Adjustment of thickness of a film with (001) faces to obtain a given surface energy in WGe (P2_13)

The aim is to find the thickness of a film with (001) faces for which WGe (P2_13) has a surface energy of 1.449 J/m², to within 0.010 J/m². Calculations with PBE, carried out in the unnamed code, serve this purpose. For this purpose, computations are limited to the values 5, 7.5, 10 and 12.5 Å.

The starting point is 10 Å, which gives 1.687 J/m². The result lies above the target. Since one run alone does not show which way to go, a further calculation follows at 7.5 Å. It yields 1.657 J/m². The last step went in the right direction but not far enough. The next run is therefore made at 5 Å, further along, and gives 1.447 J/m². The value falls within the accepted tolerance, which brings the search to an end after three runs.